Strain normal to the plane of MoTeSe (P2_1/m) as a function of biaxial strain in the (001) plane

Search over biaxial strain in the (001) plane for MoTeSe (P2_1/m). Goal: strain normal to the plane = 2.35 % within 0.20 %. Runs: PBE+D3(BJ), VASP 6.6.1. Runs are available only at -1.6, -0.8, +0.8 and +1.6 %.

At −0.8 %: 1.18 %. The result is too low, and a crystal that is stretched in a plane usually gets thinner across it. That points to −1.6 %, which was run next and gives 2.27 %. That meets the tolerance. No further runs needed.